We want the density of BaZrO3 (cubic perovskite) at 5.98 g/cm³, within 0.01 g/cm³, and need the biaxial strain in the (110) plane that gets us there. Method: PBE, program: Quantum ESPRESSO. The available settings are limited to 0, +0.8, +1.6 and +2.4 %, and the answer must be sought among these.

The first run, at 0 %, gives 6.06 g/cm³. The value so far is too high. Since stretching a crystal usually lowers its density, the next run uses +0.8 %, which gives 6.00 g/cm³.

Good direction, too small a step. Going further to +1.6 % gives 5.94 g/cm³. Between +0.8 % and +1.6 %, which sit next to each other among the available settings, the result passes through 5.98 g/cm³, but neither run lands within the tolerance. We keep +0.8 % as the closest, at 6.00 g/cm³. Drawing a straight line between the two gives about +1.07 % for the target.